# A wanted density for LuYAl2O6 (P4/mmm), reached by changing the pressure

Search over pressure for LuYAl2O6 (P4/mmm). Target density: 7.11 g/cm³ within 0.01 g/cm³. Each run is a PBEsol calculation in GPAW. Calculations can be done for 0, 1.5, 3, 4.5 and 6 GPa and for no other settings.

Starting point: 0 GPa. Result: 6.93 g/cm³. Pressure raises the density. The value so far is too low. So 1.5 GPa is tried next. It gives 6.97 g/cm³. The last two points on a straight line give about 6.8 GPa for the target. The run goes to 6 GPa, the nearest option, and gives 7.11 g/cm³. This is within the tolerance. The search ends here.